The aim here is to find the biaxial strain in the (0001) plane at which the band gap of AlGaF6 (R-3) equals 5.56 eV to within 0.01 eV. The calculations use PBEsol as implemented in ABINIT. The geometries had been optimized with PBE prior to the calculations reported here. Calculations are available only at 0, +0.75, +1.5 and +2.25 %.

The search starts at 0 %, where the result is 5.69 eV. A value that is too high at the extreme setting of the range leaves only one direction open. The search continued with +0.75 % and obtained 5.64 eV.

From a linear estimate through the last two points, the target lies at about +1.95 %. The next run therefore uses +2.25 % and gives 5.52 eV. A linear estimate from the last two runs places the target near +1.75 %. The closest setting that can be used is +1.5 %, and it yields 5.58 eV. The search ends without a suitable setting. The target 5.56 eV lies between the results for the neighbouring settings +1.5 % and +2.25 %, but neither falls within the tolerance. The closest is +1.5 %, with 5.58 eV, and a straight line between the two results reaches the target at about +1.75 %.